### Finding the biaxial strain in the (001) plane at which In3Se2S (Cm) attains a target band gap

This section determines the biaxial strain in the (001) plane at which In3Se2S (Cm) has a band gap of 0.33 eV, to within 0.05 eV, using PBE+D3(BJ) calculations in VASP. I could run the calculations only at the following settings: -3, -1.5, 0 and +1.5 %.

The first run, at 0 %, gave 0.44 eV. The value was too high. Since one run alone does not indicate the direction, a second run followed at -3 %, giving 0.98 eV. That step took the value away from the target. The next run was at +1.5 %, on the opposite side, and gave 0.19 eV. The search ended without a match. The target of 0.33 eV falls between the results for the neighbouring settings 0 % and +1.5 %, but both lie outside the tolerance. I report 0 % as the closest, at 0.44 eV, and linear interpolation places the target near +0.7 %.